Among 10 crystals of space group R3m, a crystal with a minimum direct gap of 4.06 eV is sought, with a tolerance of 0.10 eV. Each candidate is calculated in turn, using HSE06@PBE in GPAW 26.7.0. Before these calculations, all structures were relaxed with PBE. The table below gives the known mean atomic mass for every candidate.

| candidate | mean atomic mass (u) |
|---|---|
| AgNO3 | 34 |
| Si4GePbN8 | 36 |
| ZnSnO2 | 54 |
| Mg3SiO5 | 20 |
| NaBiSeS | 86 |
| ZnBeTeS | 59 |
| MgSnSeS | 64 |
| Mg2TeS | 52 |
| K4ZnAsP | 47 |
| SrMgSO | 40 |

For crystals of space group R3m, earlier results link mean atomic mass and minimum direct gap. Those with a higher mean atomic mass mostly have a smaller minimum direct gap. This relation guides the choice. Beginning with Mg2TeS, the calculated minimum direct gap is 2.18 eV. Since the result is too low, Mg3SiO5 is chosen next for its lower mean atomic mass of 20 u. It yields 4.13 eV. The target was 4.06 eV, and this result lies within the tolerance. This crystal is therefore the one that was sought.